Which of 10 films with (010) faces reaches an ionisation energy of 5.950 eV, within 0.100 eV? PBEsol calculations in Quantum ESPRESSO 7.5 test one candidate at a time.

Each candidate's mean nearest-neighbour distance, taken from earlier calculations:

```
candidate        crystal structure    film  mean nearest-neighbour distance (Å)
LaBO3(010)                    Pnma   5.1 Å                               1.5519
Cd3SeS2(010)                  Imm2  12.6 Å                               2.5049
Zn2Cd3S5(010)                   Cm   5.9 Å                               2.3578
V2CdO6(010)                   C2/m   3.5 Å                               1.7502
CsO(010)                      Immm   6.4 Å                               2.1486
ZnSiN2(010)                 Pna2_1   9.4 Å                               1.7763
SrSO3(010)                  P2_1/m   5.3 Å                               1.7245
Al3Ga2InN6(010)                 Cm   4.8 Å                               1.8544
ScInN2(010)                   Pmmn   4.6 Å                               2.2018
Pb2TeSe(010)                Pmc2_1  15.0 Å                               2.9543
```

Among films with (010) faces, those whose mean nearest-neighbour distance is larger have mostly shown a lower ionisation energy in earlier results. The search uses this as a guide.

Starting with Cd3SeS2(010), the calculated ionisation energy is 5.770 eV. Since the result falls short of the target, the next candidate is chosen with a smaller mean nearest-neighbour distance. This is Zn2Cd3S5(010), with a mean nearest-neighbour distance of 2.3578 Å, and its calculation yields 5.888 eV. That matches the target of 5.950 eV, so this is the crystal sought, found after two runs.